Which of 10 crystals of space group P-3m1 that contain nickel has an electron mean free path at 300 K of 18.92 nm, within 0.70 nm? The electron mean free path at 300 K is calculated with PBEsol in the unnamed code, one candidate at a time.

From earlier calculations, the Drude plasma energy of every candidate is already known.

```
candidate,Drude plasma energy (eV)
Al3CoNi2,5.6
NiAgSn2,6.4
NiPdSn2,6.9
Al2Ni,6.3
Al3Ni2,5.4
Al3NiCu2,6.6
Al3NiRu2,5.0
In3Ni2,5.2
NiAuSn2,6.4
NiCuSn2,7.0
```

Earlier results for crystals of space group P-3m1 that contain nickel link Drude plasma energy and electron mean free path at 300 K: where the Drude plasma energy is higher, the electron mean free path at 300 K is mostly shorter. This rule guides the search. Al3Ni2 comes first. Its electron mean free path at 300 K is 28.56 nm. Too high, so the search moves to a higher Drude plasma energy. Al2Ni, at 6.3 eV, gives 14.55 nm. That lies below the target. Choosing a lower Drude plasma energy leads to Al3CoNi2, at 5.6 eV, which gives 15.00 nm. After three runs, the search ends without a match. The results and the search rule point to a Drude plasma energy between 5.4 eV and 5.6 eV, and none of the remaining untried candidates lies in that range. The closest was Al3CoNi2, with 15.00 nm.